Which crystal has a volume per atom of 16.41 Å³, within 0.90 Å³? There are 10 crystals of space group R3m to choose from. We calculate the volume per atom for one at a time, with MACE-MPA-0 in MACE 0.3.16. The table lists the known mean atomic mass of each candidate.

| candidate | mean atomic mass (u) |
|---|---|
| ScTiO3 | 28.2 |
| Mg4CdTe5 | 84.8 |
| Sc2AlGa2N5 | 32.6 |
| ScAlIn2N4 | 44.7 |
| CoCu2Ag3Sn2 | 93.4 |
| Ga5SbAs2P2 | 68.2 |
| CuGeBiSe | 106.0 |
| In2Cd3O6 | 60.3 |
| Co2NiRuSi8 | 41.9 |
| In2BiSb | 140.1 |

Earlier results for crystals of space group R3m show that those with a higher mean atomic mass mostly have a larger volume per atom. We use this to choose the next candidate.

1. The first candidate is In2BiSb. Its volume per atom comes out as 37.67 Å³.
2. The value is above the target. The next candidate should have a lower mean atomic mass. We take In2Cd3O6, whose mean atomic mass is 60.3 u. The result is 15.62 Å³.

So this is the crystal we wanted. The search took two runs.